Finding a target band gap among crystals that contain oxygen

Finding which of the 10 crystals that contain oxygen has a band gap of 3.693 eV, within 0.100 eV, meant calculating the candidates one after the other, which I did with G0W0@PBE in VASP. The crystal structures themselves had been relaxed beforehand with PBEsol. Below is a table of the candidates with their mean atomic mass, known in advance.

| candidate | structure | mean atomic mass (u) |
|---|---|---|
| ScTaSiGeO8 | I-4m2 | 37.88 |
| KLaTi2O6 | Amm2 | 36.97 |
| SiGeO4 | I4_1md | 27.45 |
| SnO2 | I-42d | 50.24 |
| AlBiO4 | I-4 | 49.99 |
| CuBiC2O6 | R-3 | 39.25 |
| Li8S3O | Pm-3m | 13.97 |
| Si3SnO8 | C2 | 27.58 |
| Ba2TiPbO6 | P4mm | 62.57 |
| Ba2ZrTiO6 | P4/mmm | 50.97 |

Since earlier results for crystals that contain oxygen show that a higher mean atomic mass mostly comes with a smaller band gap, I let this guide the choice.

1. The search began with ScTaSiGeO8, at 5.680 eV.
2. Being too high, the result pointed to a crystal with a higher mean atomic mass. That was Ba2ZrTiO6, at 50.97 u, with a result of 3.702 eV.

That makes this crystal the one being looked for, and the search stops here.